### Search over share of P replaced by C for a chosen density of MoP (WC type)

This search sought the share of P replaced by C giving MoP (WC type) a density of 7.8 g/cm³, within 0.1 g/cm³. All runs used PBEsol with VASP. Runs were possible only at 0, 33.3, 66.7 and 100 %.

At 66.7 %, the first run gave 8.2 g/cm³.
One run above the target left the direction open, so the next was made at 33.3 %. It gave 7.8 g/cm³.
This was close enough to 7.8 g/cm³ to end the search. In total it took two runs.